A crystal with a density of 8.37 g/cm³ within 0.40 g/cm³ is sought among 16 crystals of space group P4/nmm. The calculations, performed one candidate at a time, employ PBE in VASP 6.6.1. The candidates and their known mean atomic mass are listed as follows.

\begin{tabular}{lr}
\hline
candidate & mean atomic mass (u) \\
\hline
BeCuP & 34.51 \\
LaCrSbO & 82.17 \\
LaGaPd2Sb & 108.65 \\
ZrSiO & 45.10 \\
TaPtGe & 149.55 \\
HfPdGe & 119.18 \\
TiNiGe & 59.73 \\
LaCuSO & 62.63 \\
LuClO & 75.47 \\
AuPbOF & 109.79 \\
PbIF & 117.70 \\
GaInN2 & 53.14 \\
CsNaSe & 78.29 \\
RbKSeBr6 & 75.88 \\
Hf2Sb & 159.58 \\
Pt6SbAs & 170.90 \\
\hline
\end{tabular}

For crystals of space group P4/nmm, prior data suggest that the mean atomic mass and the density rise together: a higher mean atomic mass mostly coincides with a higher density. This relation is used to guide the search.

The initial candidate, Pt6SbAs, returns a density of 16.93 g/cm³. With the result too high, CsNaSe is selected for its lower mean atomic mass (78.29 u). Its calculated value is 3.75 g/cm³. The linear estimate based on the preceding two results gives a mean atomic mass of roughly 110.75 u. We therefore calculate AuPbOF (109.79 u), the closest remaining candidate, and obtain 11.21 g/cm³. A linear estimate from the two most recent results suggests a mean atomic mass of approximately 97.80 u. The nearest remaining candidate is LaGaPd2Sb, with 108.65 u, which yields 8.40 g/cm³. This crystal is therefore the one sought, and the search ends after four runs.